The aim here is to find the biaxial strain in the (11-20) plane at which YSc3In4N8 (P3m1) has a mean nearest-neighbour distance of 2.1132 Å to within 0.0007 Å. We address this with PBEsol in VASP 6.6.1. Runs are available at -3, -2, -1 and 0 % and at no other settings.

Our first calculation was done at 0 %. It yields 2.1281 Å. The value so far is too high. Since stretching a crystal usually moves its atoms apart, the next run moved to −1 %, which gave 2.1220 Å.

The linear estimate based on the last two runs is about −2.4 %. Running at −2 %, the nearest setting on offer, gives 2.1170 Å. Following a straight line through the two most recent runs, we expect the target around −2.8 %. At −3 %, the nearest available setting, we obtain 2.1137 Å. The result falls within the tolerance, so this setting is the one we keep.

We list the complete sequence of runs below, from first to last.

| strain (%) | mean nearest-neighbour distance (Å) |
|---|---|
| 0 | 2.1281 |
| −1 | 2.1220 |
| −2 | 2.1170 |
| −3 | 2.1137 |